Using r2SCAN+D4 in the unnamed plane-wave code, I calculated the Young's modulus for one candidate at a time, to find which of 13 crystals of three elements reaches 44.38 GPa within 8.00 GPa. For each candidate, the volume per atom has been calculated previously and is given in the following table.

```
candidate         volume per atom (Å³)
Al3BAs4 (P-43m)                   20.2
Ag3SI (R3)                        23.1
GaAlP2 (Pmn2_1)                   20.2
CsSe2O6 (Fd-3m)                   13.0
CaMg2Sb2 (P-3m1)                  28.1
NaInS2 (R-3m)                     20.7
Bi2Te2Se (R-3m)                   33.3
AlGaS3 (R3c)                      17.5
CaMg2Bi2 (P-3m1)                  29.8
NaLiH2 (P4/mmm)                   11.1
Li3SI (R3)                        21.0
CsS2O6 (R-3m)                     11.0
Al3BN4 (P-43m)                     9.2
```

To choose the next candidate, I relied on earlier results for crystals of three elements: those with a larger volume per atom mostly show a lower Young's modulus.

1. The search began with CaMg2Sb2, which gave 74.19 GPa.
2. This value is too high. A larger volume per atom was called for, so I chose CaMg2Bi2, at 29.8 Å³, which gave 65.66 GPa.
3. Since this exceeds the target, I turned to a crystal with a larger volume per atom, namely Bi2Te2Se (33.3 Å³), and obtained 43.46 GPa.

That result identifies the crystal I was looking for, and no further candidates were examined.